### Search over biaxial strain in the (001) plane for a target in-plane stress in ZrHf3Ti2N6 (Pm)

Task for ZrHf3Ti2N6 (Pm): tune the biaxial strain in the (001) plane until the in-plane stress hits -3.5 GPa, within 0.6 GPa. All runs use PET-OMAD-S in UPET. The only settings we can calculate are -1.5, -0.75, +0.75 and +1.5 %.

The run at -1.5 % gives -6.2 GPa. We know that more stretching needs more tensile stress. With the value too low, the next setting is +0.75 %, and it returns 2.9 GPa. A straight line through the last two runs reaches the target at about -0.83 %. The nearest available setting is -0.75 %, and it gives -3.1 GPa. That is within the tolerance. The search takes three runs in total.